Sought: the biaxial strain in the (0001) plane at which Nb2V3Mo (R-3m) has a density of 7.864 g/cm³, within 0.010 g/cm³. Calculations with r2SCAN in the unnamed plane-wave code. Runs are possible only at -3, -2, -1 and 0 %.

The first run, at 0 %, gives 7.713 g/cm³. −1 % comes next, because the value is too low and stretching a crystal usually lowers its density. It yields 7.788 g/cm³. By a straight line through the last two runs, the target lies at about −2.0 %. Run at −2 %, the nearest available: 7.862 g/cm³. That matches 7.864 g/cm³ within tolerance, and the search stops here, after three runs.